This search looks for the pressure at which ZrP (rock salt) has a Fermi velocity of 7.888 ×10⁵ m/s, within 0.010 ×10⁵ m/s. Each run uses WC in FLEUR MaX-R8.1. Geometries were taken from an r2SCAN relaxation done beforehand. Runs are available only at 0, 2.5, 5 and 7.5 GPa.

The first setting is 0 GPa. It gives 7.790 ×10⁵ m/s.

The starting setting was the most extreme one available. Its value fell short of the target. Settings on the far side do not exist, so the search moved the other way. With 5 GPa, the value is 7.988 ×10⁵ m/s.

From a straight line through the last two runs, the target lies at about 2.5 GPa. At 2.5 GPa, the nearest setting, the result is 7.892 ×10⁵ m/s.

This value lies close enough to the target of 7.888 ×10⁵ m/s. The search is complete.